Here the biaxial strain in the (001) plane is varied until the in-plane stress of Cd3Au (Cu3Au type) comes to 0.25 GPa, allowing 0.10 GPa either way. Each run is a PBEsol calculation in VASP. Only the following settings can be run: -1.6, -0.8, +0.8 and +1.6 %.

A first run at -1.6 % comes out at -1.49 GPa.

Here it helps to recall that more stretching needs more tensile stress. The value is currently too low, so the next run uses +0.8 % and gives 0.23 GPa. That falls within the tolerance around the target, which ends the search.